## Candidates among crystals that contain tellurium with a prescribed minimum direct gap

Calculations with PBEsol in VASP, performed for one candidate at a time, were used to find which of 13 crystals that contain tellurium has a minimum direct gap of 0.770 eV, within 0.060 eV.

Values of the formation energy from earlier calculations are available for all candidates and are collected in the table below.

```
candidate     structure  formation energy (eV/atom)
Ga4Te2SeS            Cm                     -0.3072
Pb4Te3S            C2/m                     -0.3999
Li3BiTe3            R3c                     -0.6471
Mg5Te2Se2S         Imm2                     -1.0720
Zn4TeSe3          P-43m                     -0.5820
KCuTe            P4/nmm                     -0.4958
Mg3Te2S           I-4m2                     -0.9825
Zn2BeTeSe2         P3m1                     -0.5739
Zn2Cd2Te2SeS       Amm2                     -0.4785
Cd4Te3Se           Pmm2                     -0.4158
Mg2Zn2Te3Se        Fmm2                     -0.6663
Na2Ga2Te3Se        Fmm2                     -0.6196
Zn3CdTe4             Cm                     -0.3774
```

For crystals that contain tellurium, earlier results indicate that the minimum direct gap is mostly smaller where the formation energy is higher. This served as a guide in the search.

For Li3BiTe3, the first candidate, the calculated minimum direct gap is 1.759 eV.

Next, Ga4Te2SeS was chosen for its higher formation energy of -0.3072 eV/atom, since the previous value was too high. It yields 0.752 eV.

Since its value matches the target of 0.770 eV within the tolerance, this crystal is the one that was looked for.